### Adjusting biaxial strain in the (0001) plane to obtain a given Young's modulus for Al2InN3 (P3m1)

The aim is to find, by calculation with PBEsol in Quantum ESPRESSO, the biaxial strain in the (0001) plane for which the Young's modulus of Al2InN3 (P3m1) equals 224.8 GPa within 0.7 GPa. Calculations are available at -3, -1.5, 0, +1.5 and +3 % and at no other settings.

The search opens with a run at 0 %, which gives 219.2 GPa.

The value falls short of the target, but one run alone does not reveal which way the setting should change. A second run at -3 % gives 224.3 GPa.

That is close enough to the target of 224.8 GPa, so no further run is needed.